This section describes a search over 11 crystals of three elements. The target is a density of states near the Fermi level of 0.758 states/eV per atom, with a tolerance of 0.030 states/eV per atom, and each density of states near the Fermi level is computed with RPBE in Elk, one candidate at a time. Structural relaxation was done beforehand with PBE.

The table below lists the mean atomic mass of each candidate, which is already known.

```
candidate,structure,mean atomic mass (u)
TiVGe2,Pmm2,61
ZnBi3N,Pm-3m,141
Ti6PdPt,P4/mmm,74
CoNiSi2,Pmn2_1,43
NbMoN2,P-3m1,54
NbAlC2,R-3m,36
ScPdRu,Imma,84
KInPt,half-Heusler,116
TiNbGe2,Pmm2,72
CaCuO2,P4/mmm,34
KInIr,half-Heusler,115
```

For crystals of three elements, earlier calculations show that the density of states near the Fermi level is mostly higher where the mean atomic mass is higher. We made use of this trend when choosing candidates. Our first candidate, TiVGe2, gives a density of states near the Fermi level of 0.664 states/eV per atom. Too low, so we move to a higher mean atomic mass. The candidate TiNbGe2 has 72 u and gives 0.519 states/eV per atom. TiNbGe2 did not behave as the rule of thumb predicts, so the mean atomic mass is not all that counts. The search continues from here. To bring the value up, we take ScPdRu, which has a higher mean atomic mass (84 u). This gives 0.764 states/eV per atom. This crystal therefore meets the requirement, which completes the search after three runs.